Among 10 crystals of 5 elements, which one reaches a minimum direct gap of 0.974 eV, within 0.100 eV? We calculate the minimum direct gap with SCAN in GPAW, candidate by candidate. These calculations use structures that were relaxed with PBEsol. We already know the mean atomic mass of every candidate. It is listed below:

```
candidate       structure  mean atomic mass (u)
Al2GaInAs3P          Amm2                    62
ZrHfSi2Ge4O16        C2/m                    36
Al5Ga2InSb2As6         Pm                    68
KBaZrNbO6           F-43m                    46
Al5Ga2InAs6P2          Pm                    56
KSrGeO3F            P-6m2                    38
KSrCO3F             P-6m2                    29
Cs2AgBiIBr5          I4mm                   111
KSrSiO3F            P-6m2                    32
Al2GaInSbAs3         Amm2                    73
```

We know something from earlier results. In crystals of 5 elements, the minimum direct gap is mostly smaller when the mean atomic mass is higher. The search uses this.

We calculate Al5Ga2InAs6P2 first. Its minimum direct gap is 1.553 eV.

The last result is too high. So the next candidate has a higher mean atomic mass: Al5Ga2InSb2As6, at 68 u. It gives 0.906 eV.

The target was 0.974 eV. This crystal meets it, so the search stops here.